We look for a volume per atom of 14.07 Å³, within 0.80 Å³, among 13 crystals that contain molybdenum. Each candidate is calculated separately. The method is PBE, the program VASP 6.6.1. For each candidate we already know the mean atomic mass:

```
candidate	mean atomic mass (u)
Ir2Mo3 (Pm-3m)	134.5
Y2Mo2C (I4/mmm)	76.3
TiMoBC2 (I-4m2)	35.7
Nb3MoTe8 (P-6m2)	116.3
MoC2 (P6/mmm)	40.0
MoN2 (P4/mbm)	41.3
MoSi2 (fluorite)	50.7
NdMo (WC type)	120.1
BaMo3 (P6_3/mmc)	106.3
Sc5Mo (P4/mmm)	53.5
Mo2H5 (F-43m)	28.1
CrMo2Si6 (Immm)	45.8
MoSi3 (Fm-3m)	45.1
```

For crystals that contain molybdenum, earlier results link mean atomic mass and volume per atom. Where the mean atomic mass is higher, the volume per atom is mostly larger too. This helps us pick candidates. The first candidate is NdMo. Its volume per atom comes out as 22.69 Å³. The result is too high. A crystal with a lower mean atomic mass should help. We choose Y2Mo2C, at 76.3 u, and get 24.14 Å³. The rule of thumb did not work for Y2Mo2C. Its result lies further from the target. The mean atomic mass is only part of the story. We go on. We are above the target, so we move to a lower mean atomic mass and take TiMoBC2 (35.7 u). The result is 9.31 Å³. Linear estimate puts the mean atomic mass at about 48.7 u, so MoSi2 (50.7 u) is next. It gives 16.77 Å³. The straight line through the last two results reaches the target at a mean atomic mass of about 45.3 u, and MoSi3 (45.1 u) is closest among those left. It gives 14.43 Å³. This is the crystal we want. It took five runs to find it.